# Pressure needed to reach a target density in Zr (hcp)

At which pressure does the density of Zr (hcp) reach 6.837 g/cm³, within 0.020 g/cm³? This is answered here by calculations with r2SCAN in the unnamed plane-wave code. The data set covers the settings 0, 2, 4 and 6 GPa and no others.

At 0 GPa, the starting point, the result is 6.444 g/cm³. The value so far is too low. Since pressure raises the density, the next setting to try is 2 GPa, which gives 6.576 g/cm³.

The last two results, joined by a straight line, reach the target at about 6.0 GPa. Taking the nearest available setting, 6 GPa, gives 6.826 g/cm³. This meets the target within the tolerance, and the search stops after three runs.